Goal: among 12 crystals that contain indium, find one whose longitudinal speed of sound is 8.6 km/s, allowing 0.2 km/s either way. We run PBEsol in VASP for one candidate at a time. From previous calculations, we already know the mean nearest-neighbour distance of every candidate. They are listed below.

```json
[
  {"candidate": "InAgSn (P3m1)", "mean nearest-neighbour distance (Å)": 2.865},
  {"candidate": "In3NiAg (P3m1)", "mean nearest-neighbour distance (Å)": 2.688},
  {"candidate": "In5As4P (I-4m2)", "mean nearest-neighbour distance (Å)": 2.614},
  {"candidate": "In3SbN2 (I-4m2)", "mean nearest-neighbour distance (Å)": 2.301},
  {"candidate": "AlIn3P4 (Pmm2)", "mean nearest-neighbour distance (Å)": 2.454},
  {"candidate": "In5SbAs4 (I-4m2)", "mean nearest-neighbour distance (Å)": 2.663},
  {"candidate": "In4SbAs2P (P-42m)", "mean nearest-neighbour distance (Å)": 2.625},
  {"candidate": "ZrIn3 (Cu3Au type)", "mean nearest-neighbour distance (Å)": 3.137},
  {"candidate": "Al2In2As3P (Pmm2)", "mean nearest-neighbour distance (Å)": 2.469},
  {"candidate": "GaInTe5 (I-4)", "mean nearest-neighbour distance (Å)": 2.737},
  {"candidate": "Sc4InN5 (C2/m)", "mean nearest-neighbour distance (Å)": 2.212},
  {"candidate": "MgTiAlInN4 (P3m1)", "mean nearest-neighbour distance (Å)": 2.001}
]
```

Among crystals that contain indium, a larger mean nearest-neighbour distance has mostly gone together with a lower longitudinal speed of sound in earlier results, which helps guide the choice here.

1. We start with GaInTe5, which gives 2.7 km/s.
2. Too low, so the next candidate should have a smaller mean nearest-neighbour distance. We take Sc4InN5 (2.212 Å) and get 8.6 km/s.

This is close enough to the target of 8.6 km/s, so the search ends with this crystal after two runs.